Which strain along [11-20] under uniaxial stress gives MgZnO2 (P-3m1) a density of 5.27 g/cm³, within 0.01 g/cm³? Calculations with PBEsol, carried out in the unnamed plane-wave code, settle this. No settings other than -2.4, -1.2, 0, +1.2 and +2.4 % can be run.

The initial run is made at 0 % and gives 5.30 g/cm³.

The value so far is too high. It is known that stretching a crystal usually lowers its density. The next run therefore uses +1.2 %, which gives 5.27 g/cm³. The target of 5.27 g/cm³ is thus met within the tolerance. The search ends after two runs.